The aim was to identify which of 9 crystals that contain chlorine had a maximum zone-centre phonon frequency without LO shift of 411.7 cm⁻¹ within 7.0 cm⁻¹. Candidates were calculated one after the other with MACE-MPA-0 in MACE 0.3.16.

The mean atomic mass, already known for every candidate, is listed in the following table.

| candidate | structure | mean atomic mass (u) |
|---|---|---|
| Hg2SbCl | R3m | 140 |
| Cu2AsCl | P3m1 | 59 |
| Li3BrCl2 | P-6m2 | 29 |
| CdHgSbCl | P3m1 | 118 |
| NaSr2AsCl2 | P-6m2 | 57 |
| SrICl | half-Heusler | 83 |
| Ba2MgI2Cl4 | I4/mmm | 77 |
| Sr2TlAsCl2 | P-6m2 | 88 |
| NaCuBrCl | R3m | 50 |

Earlier results for crystals that contain chlorine showed that those with a higher mean atomic mass mostly had a lower maximum zone-centre phonon frequency without LO shift. This trend guided the choice of candidates.

1. The search started with Hg2SbCl and obtained 155.0 cm⁻¹.
2. As the result was too low, NaSr2AsCl2 followed, with a lower mean atomic mass of 57 u. It gave 203.2 cm⁻¹.
3. Since the value fell short of the target, the next candidate was chosen with a lower mean atomic mass. The calculation for Li3BrCl2 (29 u) yielded 407.7 cm⁻¹.

The result met the target of 411.7 cm⁻¹ within the tolerance, and this crystal was taken as the one sought.